**A target band gap among crystals that contain zinc**

Among 11 crystals that contain zinc, which one reaches a band gap of 3.21 eV within 0.08 eV? The band gap is calculated for a single candidate at a time, using r2SCAN+D3(BJ) in the unnamed code.

Before starting, we gather the mean nearest-neighbour distances of the candidates from earlier calculations, as shown in the table below.

| candidate | structure | mean nearest-neighbour distance (Å) |
|---|---|---|
| TiZn2SnO6 | R3 | 1.95 |
| ZnCd3Te3Se | R3m | 2.62 |
| Zn3CdSe2S2 | R3m | 2.38 |
| MgZnCd2TeSe3 | P1 | 2.54 |
| Zn2InCuS4 | I-42m | 2.32 |
| ZnSiSe3 | R-3 | 2.39 |
| ScZnGaO4 | Imma | 2.00 |
| ZnS | P6_222 | 2.36 |
| Zn3Hg3Te2Se3S | P31m | 2.49 |
| ZnCu2SiS4 | Pmn2_1 | 2.19 |
| ZnCdSeS | R3m | 2.44 |

Among crystals that contain zinc, a larger mean nearest-neighbour distance has mostly gone together with a smaller band gap in earlier results. This helps us decide which candidate to try. For the first candidate, Zn3Hg3Te2Se3S, the calculation gives 0.41 eV. Too low, so we move to a smaller mean nearest-neighbour distance and try TiZn2SnO6 (1.95 Å). Its result is 3.22 eV. This crystal meets the target of 3.21 eV within the tolerance, which ends the search after two runs.